Search among crystals that contain gallium for a given maximum zone-centre phonon frequency without LO shift

Task: among 12 crystals that contain gallium, find one with a maximum zone-centre phonon frequency without LO shift of 401.3 cm⁻¹, within 20.0 cm⁻¹. Method: rev-vdW-DF2. Program: CP2K 2026.2. One candidate per run.

Table: mean nearest-neighbour distance for each candidate, from earlier calculations.

| candidate | structure | mean nearest-neighbour distance (Å) |
|---|---|---|
| GaRu | CsCl type | 2.6220 |
| LiGaS2 | I-42d | 2.3368 |
| YGa3 | Cu3Au type | 3.0209 |
| LiGaTe2 | R3m | 2.6313 |
| GaCuS2 | I-42d | 2.3102 |
| GaAu2 | I4/mmm | 2.8083 |
| Ga2InSb3 | Imm2 | 2.7206 |
| Ga3AlAs4 | I-42m | 2.4846 |
| GaInSbN | Pmm2 | 2.2496 |
| GaC | P6_3/mmc | 1.9983 |
| GaIr3 | Cu3Au type | 2.7326 |
| GaAlN2 | R-3m | 2.0716 |

Guide for the search: in earlier results for crystals that contain gallium, the maximum zone-centre phonon frequency without LO shift is mostly lower where the mean nearest-neighbour distance is larger.

First candidate: Ga3AlAs4. Its maximum zone-centre phonon frequency without LO shift comes out at 348.4 cm⁻¹.

The result is too low. Next is a crystal with a smaller mean nearest-neighbour distance: LiGaS2, with 2.3368 Å. It gives 393.5 cm⁻¹.

This crystal is the one sought. The search ends.